This section locates, by PBE+D3(BJ) calculations in GPAW, the biaxial strain in the (0001) plane for which the volume per atom of ReWMo2Se8 (P-6m2) equals 20.1 Å³ within 0.1 Å³. Calculations are available only at -1, 0, +1 and +2 %.

The first run, at +1 %, gives 19.8 Å³. It is known that stretching a crystal usually gives it more volume. As the result was too low, the search moved to +2 % and obtained 20.1 Å³. This result lies within the tolerance, which ends the search after two runs.